Question: at which pressure does the mean nearest-neighbour distance of ZnInCuSb2 (Pmmm) reach 2.7652 Å, within 0.0040 Å? The answer is obtained from PBE calculations in the unnamed code. Calculations are available only at 0, 1.5, 3 and 6 GPa.

The first run, at 3 GPa, gives 2.7246 Å. It is known that pressure usually brings the atoms closer together. As the value so far is too low, the search continued with 0 GPa. The result was 2.7653 Å.

This meets the target within the tolerance. No further runs were made. An interpolated estimate of the setting for exactly 2.7652 Å is 0.01 GPa.